## Searching over share of Zr replaced by Sn for a target density in ZrO2 (P4_2/nmc)

Our question: at what share of Zr replaced by Sn does the density of ZrO2 (P4_2/nmc) reach 7.186 g/cm³, within 0.060 g/cm³? We answer it with MS-PBEl calculations in VASP 6.6.1. The available settings are 0, 25, 50, 75 and 100 %. No values in between can be computed here.

We begin with a run at 25 %. It returns 6.196 g/cm³.

That is too low. One run does not tell us which way to go. So we make a second run, at 50 %. It gives 6.487 g/cm³.

We moved toward the target but stopped short. The next run is at 100 %, further on. The result is 7.157 g/cm³.

That meets the tolerance. No further runs are needed.